# Selecting from crystals of three elements by elastic constant C12

The question here is which of 13 crystals of three elements has an elastic constant C12 of 32 GPa, within 5 GPa. The elastic constant C12 is calculated for one candidate at a time with HSE06 in VASP 6.6.1. The following table gives the formation energy of the candidates, taken from calculations made earlier.

```
candidate                  formation energy (eV/atom)
CdSiP2 (I-42d)                                -0.2663
LaAlO3 (R-3c)                                 -3.5003
AlCuSe2 (I-42d)                               -0.8230
GaAgSe2 (I-42d)                               -0.5855
Cd2TeS (I-42d)                                -0.6446
MgAl2O4 (spinel)                              -3.1488
TiIrSb (half-Heusler)                         -1.0617
NbRuAs (half-Heusler)                         -0.7433
NaBeBi (P6_3/mmc)                             -0.0797
CaGeO3 (cubic perovskite)                     -2.3045
Cd2SeS (I-42d)                                -0.7478
MgPbP2 (I-42d)                                -0.1635
AlAgS2 (P3m1)                                 -0.8131
```

Earlier results for crystals of three elements indicate that a higher formation energy mostly goes with a lower elastic constant C12, and the workflow uses this to choose among the candidates.

The first calculation, for LaAlO3, yields 160 GPa. This is too high, so the next candidate should have a higher formation energy. The choice is AlAgS2, whose formation energy is -0.8131 eV/atom, and it gives 52 GPa. A linear estimate based on the last two results points to a formation energy of about -0.3155 eV/atom, so CdSiP2, whose formation energy of -0.2663 eV/atom is nearest among those left, is calculated next. It gives 60 GPa. For CdSiP2 the value moved away from the target, which the rule of thumb did not predict. The formation energy therefore does not decide the outcome alone, and the search continues. Since the result lies above the target, a crystal with a higher formation energy is taken next: NaBeBi, at -0.0797 eV/atom, which gives 29 GPa. The result matches the target of 32 GPa within the tolerance, so the search stops with this crystal.